### Finding the pressure that gives InBi3S6 (R3m) a chosen minimum direct gap

Here the task is to find the pressure that brings the minimum direct gap of InBi3S6 (R3m) to 0.651 eV, with a tolerance of 0.006 eV. The runs are done with rev-vdW-DF2 in VASP. Runs are possible at 0, 0.5, 1 and 1.5 GPa, and at no other settings.

I begin at 0 GPa, which gives 0.745 eV.

My first run used a setting at one end of the range, and the value came out too high. That leaves settings on one side only, so I try 1 GPa next, which gives 0.653 eV.

The result lies within the tolerance of the target, so I am done after two runs.